### Finding the share of O replaced by Se that gives GeO2 (P3_121) the wanted lattice parameter a

Here we search for the share of O replaced by Se that gives GeO2 (P3_121) a lattice parameter a of 5.129 Å, within 0.003 Å. Each run is a calculation with MACE-MPA-0 in MACE. The available settings are 0, 2.08, 4.17 and 16.67 %, and runs can only be done at these values.

The calculation at 2.08 % comes first and gives 5.122 Å. We are below the target, and one run is not enough to know the direction. So the next run is at 0 %, and it gives 5.109 Å. A straight line through the last two runs reaches the target at about 3.2 %. The nearest setting available is 4.17 %, and it gives 5.130 Å. This falls within the tolerance, so the search is finished.

Below you will find all of the runs above, listed in the order in which they were done.

| share replaced (%) | a (Å) |
|---|---|
| 2.08 | 5.122 |
| 0 | 5.109 |
| 4.17 | 5.130 |